# Which share of As replaced by P gives InBAs2 (P-4m2) the wanted lattice parameter a

At which share of As replaced by P does the lattice parameter a of InBAs2 (P-4m2) reach 3.693 Å, within 0.009 Å? We answer this with PBE calculations in VASP 6.6.1. The calculations can be run at 0, 25, 50, 75 and 100 % and at no other settings.

We start at 25 % and obtain 3.735 Å. The result lies above the target. To find the direction, a second run at 0 % follows, giving 3.783 Å.

From a linear estimate the target lies at about 47 %. Running at the nearest setting, 50 %, yields 3.687 Å. The run at 50 % gives 3.687 Å, which meets the target of 3.693 Å. In total this needed three runs.